Goal: a lattice parameter a of 3.60 Å (tolerance 0.01 Å) for TiPbTeO2 (I4mm), by adjusting the pressure. Method: PET-OMAD-S in UPET 0.3.1. Only the settings 0, 5, 10 and 20 GPa are open to me for calculations.

At 0 GPa, the first result was 3.64 Å. The value so far is too high. Since pressure usually shortens the lattice parameters, I moved to 10 GPa, which gave 3.55 Å.

The linear estimate from the two latest runs is 4.4 GPa. Taking the nearest setting, 5 GPa, I obtained 3.59 Å. The result lies within the tolerance of the target, so no further runs are needed.